**Searching among crystals that contain scandium for a given elastic constant C33**

I wanted to find out which of 11 crystals that contain scandium had an elastic constant C33 of 225 GPa, within 20 GPa. The candidates were calculated one at a time with PET-MAD-S 1.6 in UPET 0.3.1.

Earlier calculations had given the mean nearest-neighbour distance for each candidate, as shown in the following table.

| candidate | mean nearest-neighbour distance (Å) |
|---|---|
| ScIrAs (P-62m) | 2.60 |
| Sc2CuAg (P4mm) | 2.80 |
| ScAl2InN4 (R-3m) | 2.12 |
| Sc4AlN5 (R-3m) | 2.19 |
| YSc2As3 (P4/mmm) | 2.76 |
| ScAl2BAs4 (P3m1) | 2.34 |
| ScAlAs2 (P-4m2) | 2.52 |
| Sc3AlGa2N6 (P3m1) | 1.98 |
| YSc2GaN4 (R3m) | 2.24 |
| ScAl2GaN4 (R-3m) | 2.08 |
| Y2ScInN4 (R3m) | 2.35 |

Earlier results showed a trend for crystals that contain scandium: those with a larger mean nearest-neighbour distance mostly had a lower elastic constant C33. This guided which candidate was tried.

For the first candidate, Sc4AlN5, the elastic constant C33 was 462 GPa.

Since the result was above the target, I moved to a larger mean nearest-neighbour distance and took ScIrAs (2.60 Å). This gave 241 GPa.

The result for ScIrAs was 241 GPa, which met the target of 225 GPa. The search took two runs.